Here we look for the pressure at which the volume per atom of TiMnO3 (R3c) equals 10.286 Å³, within 0.020 Å³, based on PBEsol calculations in VASP. Runs are available only at the following settings: 0, 2, 4 and 8 GPa.

The first run, at 0 GPa, gives 10.392 Å³. So far the result is too high. It is known that pressure lowers the volume per atom, which points the search toward 2 GPa. That run gives 10.276 Å³. This result is close enough to the target of 10.286 Å³, and the search stops after two runs.